## Screening crystals that contain zirconium by Young's modulus

Which of 10 crystals that contain zirconium has a Young's modulus of 342.58 GPa, within 10.00 GPa? We calculate the Young's modulus for one candidate at a time with PET-OMat-S in UPET 0.3.1. For each candidate, the formation energy is available from previous calculations and is listed below.

| candidate | structure | formation energy (eV/atom) |
|---|---|---|
| Zr2HfTi2N5 | Immm | -1.765 |
| ZrGaIr4 | F-43m | -0.290 |
| ZrTiAs2 | P-6m2 | -1.019 |
| CeZrNi4 | F-43m | -0.348 |
| ZrHfNi2Si4 | Pm | -0.584 |
| ZrHfW2Si4 | Pm | -0.391 |
| ZrHf4N5 | I4/mmm | -1.808 |
| Zr3C2N | P6_3/mcm | -1.107 |
| ZrHfTi2N4 | P2/m | -1.766 |
| Zr4Pd3PtGe4 | Pm | -0.928 |

Among crystals that contain zirconium, a higher formation energy has mostly gone together with a lower Young's modulus in earlier results. This helps us decide which candidate to try.

ZrTiAs2 goes first, with a Young's modulus of 164.58 GPa. The value is too low. ZrHf4N5 has a lower formation energy, namely -1.808 eV/atom, so it comes next, giving 341.16 GPa. This is the crystal we were looking for, and the search ends here.